**Pressure required for a target lattice parameter a in LiMnO2 (Pmmn)**

Calculations with CHGNet 0.3.0 in the chgnet package were used to find the pressure at which the lattice parameter a of LiMnO2 (Pmmn) came to 2.8485 Å, to within 0.0010 Å. Runs were available for 0, 2, 4 and 6 GPa, and only for these.

The run at 0 GPa came first and yielded 2.8737 Å.

The result up to this point was too high, and pressure usually shortens the lattice parameters. The search accordingly moved to 4 GPa, where the value was 2.8584 Å.

From the last two runs, a linear estimate placed the target near 6.6 GPa. Since 6 GPa was the closest available setting, it was used, giving 2.8491 Å.

This lay close enough to 2.8485 Å, and the search was ended after three runs.